**A target shear modulus among crystals of two elements**

We searched 10 crystals of two elements for a shear modulus of 22.6 GPa (tolerance 3.0 GPa), calculating one candidate after another with optB88-vdW in CP2K. The volume per atom of each candidate is already known from earlier calculations:

```
candidate,structure,volume per atom (Å³)
AuCl,P4_2/ncm,25.1
CdSe,zinc blende,30.0
InSe,P-6m2,30.8
TaSi,rock salt,17.2
SnS2,CdI2 type,23.5
PdP2,Pa-3,16.3
TiCl4,P2/c,24.4
SiGe,P3m1,22.1
AlAg3,Cu3Au type,17.4
HfB,rock salt,14.1
```

Going by earlier results for crystals of two elements, candidates with a larger volume per atom should mostly have a lower shear modulus, so the choice is made on that basis. The first candidate is TaSi, with a shear modulus of 73.1 GPa. That is too high, so next is a crystal with a larger volume per atom: AuCl, at 25.1 Å³. It gives 6.8 GPa. A linear estimate from the last two points suggests a volume per atom near 23.2 Å³. The closest remaining candidate is SnS2, at 23.5 Å³, giving 22.3 GPa. This crystal matches the target of 22.6 GPa, and the search stops.